The question is at which share of Mn replaced by Hf the formation energy of Mn3As2 (C2/m) reaches -0.714 eV/atom, within 0.030 eV/atom. Calculations with SevenNet-l3i5 in SevenNet provide the answer. Calculations are available only at 0, 66.7, 83.3 and 100 %, so the search is confined to these settings.

A first run at 83.3 % produces -0.839 eV/atom. The value is too low, but the direction of the required change is not yet known. A calculation at 100 % gives -0.865 eV/atom. Drawing a straight line through the last two points suggests a setting of about 3 %. The calculation at 0 %, the nearest possible value, gives -0.225 eV/atom. Since the target falls between the values obtained at 0 % and 83.3 %, the setting 66.7 % is tried next, yielding -0.732 eV/atom. This lies within the tolerance, and the search ended there. By interpolation, the value would equal -0.714 eV/atom precisely at approximately 64.3 %.